# A crystal with a target substitution energy among cadmium-doped crystals

The target is a substitution energy of 3.1 eV, within 0.1 eV, among 9 cadmium-doped crystals. Each candidate's substitution energy is calculated in turn with PET-OMat-S in UPET 0.3.1.

The distance to the site's neighbours for each candidate, from earlier calculations:

```
candidate  crystal structure                                                                 defect  mean distance to neighbours (Å)
GaIn2As3                P3m1                                             Cd-doped, cell of 24 atoms                             2.64
Al2GaSb3                P3m1                                             Cd-doped, cell of 24 atoms                             2.80
MgAl2                   Cmcm                                             Cd-doped, cell of 36 atoms                             3.02
CsAl3                  I-4m2                                             Cd-doped, cell of 24 atoms                             2.72
ScAlN2                    Cm  Cd-doped, +1.5% biaxial strain in the (10-10) plane, cell of 36 atoms                             2.29
MgAg                  P4/mmm    Cd-doped, +1.5% biaxial strain in the (001) plane, cell of 32 atoms                             3.12
Zr3Ag                 P4/mmm      Cd-doped, −1% biaxial strain in the (001) plane, cell of 32 atoms                             3.11
Mg2ZnAg              Heusler                                             Cd-doped, cell of 32 atoms                             2.94
CaYMg4                 F-43m                                             Cd-doped, cell of 24 atoms                             3.03
```

For cadmium-doped crystals, earlier results show a lower substitution energy mostly in those with a larger distance to the site's neighbours. The search follows this.

I started with Cd-doped MgAl2. Its substitution energy comes out as 0.1 eV. That is too low, so the next candidate has a smaller distance to the site's neighbours: Cd-doped ScAlN2, at 2.29 Å. It gives 4.0 eV. That is too high, so the next candidate has a larger distance to the site's neighbours: Cd-doped GaIn2As3, at 2.64 Å. It gives 0.6 eV. The search is done and did not find the crystal. Judging from the rule and the three runs made, it should have a distance to the site's neighbours between 2.29 Å and 2.64 Å, and none of the candidates not yet tried lies between those values. Of what was computed, Cd-doped ScAlN2 came closest at 4.0 eV.